Locating the strain along [100] under uniaxial stress that yields a desired mean nearest-neighbour distance for Al2SbP (P-4m2)

The aim is a mean nearest-neighbour distance of 2.4930 Å (tolerance 0.0009 Å) for Al2SbP (P-4m2), to be reached by varying the strain along [100] under uniaxial stress. Calculations use PET-OMat-S in UPET. Only the settings -2, -1, 0, +1 and +2 % are admissible for the calculations.

The search begins at +1 %, with a result of 2.4963 Å.

The value obtained so far is too high. It is known that stretching a crystal usually moves its atoms apart, so the search moves to 0 % and obtains 2.4935 Å. The search is complete after two runs, since this value matches the target within the tolerance.